At which thickness of a film with (010) faces does the density of states near the Fermi level of ZrSiGe (Fdd2) reach 0.73 states/eV per atom, within 0.01 states/eV per atom? We answer this with PBEsol calculations in GPAW. The crystal structures had been relaxed with PBE before these calculations. The settings available for the runs are 4.6, 6.8, 9.1 and 11.4 Å, and no others.

The first run, at 6.8 Å, gives 0.69 states/eV per atom. Too low so far. To learn which way to move, we add a run at 4.6 Å, which gives 0.73 states/eV per atom. The result matches the target within the tolerance, so we stop here.